# A crystal with a chosen mean nearest-neighbour distance from among crystals of four elements

Using VASP with r2SCAN, we calculate the mean nearest-neighbour distance of 10 crystals of four elements, one at a time, until one reaches 2.713 Å within 0.020 Å.

The table below gives the known mean atomic mass of every candidate.

```
candidate           mean atomic mass (u)
ZnAl2GeO6 (P4/mmm)                  28.8
AlInAsP (Pmm2)                      61.9
Al4Ga2AsP5 (Cm)                     39.8
ZrNbSiC (R3m)                       56.1
Ge2BiSb3Te8 (Pm)                   124.3
CaAlBiO (P6_3mc)                    73.0
AlIn6As5N2 (Cm)                     79.9
YSc2AlN4 (Pmm2)                     32.7
Ba2ScNbO6 (Amm2)                    50.9
Y3Sc2GaN6 (P3m1)                    42.5
```

Among crystals of four elements, a higher mean atomic mass has mostly gone with a larger mean nearest-neighbour distance in earlier results. We use this to pick candidates.

1. The first result, for Y3Sc2GaN6, is 2.313 Å.
2. Since the value falls short, we try AlIn6As5N2, whose mean atomic mass is higher at 79.9 u. It gives 2.353 Å.
3. The value is too low, and Ge2BiSb3Te8, having a higher mean atomic mass of 124.3 u, is therefore examined. It gives 2.882 Å.

No crystal matching the target of 2.713 Å was found. Following the search rule, the results point to a mean atomic mass between 79.9 u and 124.3 u, yet no untried candidate lies in that interval. The closest result was for Ge2BiSb3Te8, at 2.882 Å.